At which share of Ga replaced by In does the Young's modulus of AlGa3O6 (R3) reach 278.2 GPa, within 4.0 GPa? We answer this with calculations using PBEsol in the unnamed code. Runs are available at 0, 33.3, 66.7 and 100 % and at no other settings.

The first run, at 66.7 %, gives 224.1 GPa. This falls short of the target. To find out which way to move, we make a second run at 100 %, which gives 201.5 GPa. Wrong way. The next run goes to the other side, at 0 %, and yields 277.1 GPa. This result is close enough to the target, so the search stops after three runs.